At which biaxial strain in the (001) plane does Ba2TlCuO5 (P4/mmm) attain a volume per atom of 16.20 Å³ (tolerance 0.02 Å³)? This is addressed with PBE calculations performed in VASP. Calculations are available only at the following settings: 0, +1, +2 and +3 %.

An initial run at +3 % gives 16.51 Å³.

It is known that stretching a crystal usually gives it more volume. As the value so far is too high, the search moves to +2 %, which gives 16.36 Å³.

From a straight line through the last two runs, the target lies at about +0.9 %. The run at +1 %, the closest available setting, gives 16.20 Å³.

This agrees with the target within the tolerance. The search ends after three runs.